The question addressed here is at which strain along [001] under uniaxial stress the volume per atom of TiN (rock salt) reaches 9.64 Å³, within 0.01 Å³, and it is answered by PBE calculations in CP2K. Calculations are available only at -2, -1, 0, +1 and +2 %, so the answer can be given only in terms of these settings.

The first setting tried is +2 %, which gives 9.71 Å³. The value obtained so far is too high, and since stretching a crystal usually gives it more volume, the next run was placed at 0 %, which gave 9.58 Å³. A straight line through the last two runs reaches the target at about +0.9 %. The nearest available setting is +1 %, which gives 9.64 Å³. No further calculation is required, as this result already lies within the tolerance.